# Tuning the lattice parameter a of Al3InN4 (P3m1): a search over pressure

Runs with PET-OMat-S in UPET are used to determine the pressure at which Al3InN4 (P3m1) has a lattice parameter a of 3.193 Å, within 0.002 Å. Calculations are available only at 0, 2, 4, 6 and 8 GPa.

The search begins at 0 GPa, which gives 3.229 Å. At this stage the result is too high. It is known that pressure usually shortens the lattice parameters, so the search moved to 2 GPa, which gave 3.216 Å. A straight line through the last two runs reaches the target at about 5.5 GPa. The nearest available setting is 6 GPa, which gives 3.193 Å. With 3.193 Å at 6 GPa, the target of 3.193 Å is reached. In total, three runs were made.

The table below gives every run, in chronological order.

| pressure (GPa) | a (Å) |
|---|---|
| 0 | 3.229 |
| 2 | 3.216 |
| 6 | 3.193 |